## Which biaxial strain in the (0001) plane gives AlInO3 (P6_3/mmc) the wanted minimum direct gap

At which biaxial strain in the (0001) plane does AlInO3 (P6_3/mmc) have a minimum direct gap of 2.49 eV, within 0.01 eV? The calculations below, done with PBEsol in SIESTA, answer this. Settings other than -0.5, 0, +0.5 and +1 % cannot be run.

Run one, at 0 %: 2.44 eV. Too low. One point does not tell which way to move, so the next run is at +0.5 % and gives 2.40 eV.

A straight line through the last two runs reaches the target at about −0.63 %. The nearest available setting is −0.5 %, which gives 2.49 eV. That is within the tolerance of the target, so the search ends here.